**Tuning the lattice parameter c of LaGaO3 (R-3c) by share of Ga replaced by Al**

We look for the share of Ga replaced by Al that brings the lattice parameter c of LaGaO3 (R-3c) to 13.0532 Å, to within 0.0100 Å, calculating with PBEsol in Quantum ESPRESSO 7.5. Only the settings 0, 25, 50, 75 and 100 % were available for the calculations.

At 0 %, the first calculation gives 13.2751 Å. Because the starting setting was already at the edge of the range, a result that is too high leaves the search with only one direction to move in. Trying 25 % next gives 13.2313 Å. The direction was right, the step too small. At 75 %, further on, the result is 13.1207 Å. The last step went the right way but not far enough, so we go further, to 100 %. It gives 13.0562 Å. That is close enough to the target of 13.0532 Å, and the search stops after four runs.